The aim is to identify which of 13 crystals of space group Pm that contain antimony has a volume per atom of 31.735 Å³ within 0.500 Å³. Candidates are calculated one after another with PET-OMat-S in UPET 0.3.1.

For all candidates, the mean atomic mass is available in advance, as listed below.

| candidate | mean atomic mass (u) |
|---|---|
| Ga4SbAs2N | 70.6 |
| Al5GaSb4AsP | 66.5 |
| AlGaSbP | 62.4 |
| Ga3In3SbP5 | 69.2 |
| MnCoSb2As2 | 84.5 |
| AlGaSbAs | 73.3 |
| AlGaSbN | 58.1 |
| AlIn5SbAs4P | 87.8 |
| Al3Ga4InSb8 | 90.5 |
| Ga5InSb3P3 | 76.8 |
| Al2BiSb | 96.2 |
| AlGa3Sb2As2 | 78.7 |
| AlGa3InSb5 | 96.0 |

The choice of candidates is guided by earlier results for crystals of space group Pm that contain antimony, in which a higher mean atomic mass mostly goes with a larger volume per atom.

1. For Ga4SbAs2N, the first candidate, the calculated volume per atom is 21.567 Å³.
2. The last result falls short of the target. A candidate with a higher mean atomic mass is therefore calculated: Al2BiSb (96.2 u), which yields 31.823 Å³.

For Al2BiSb, the calculated value of 31.823 Å³ is sufficiently close to the target, so no further candidates are needed.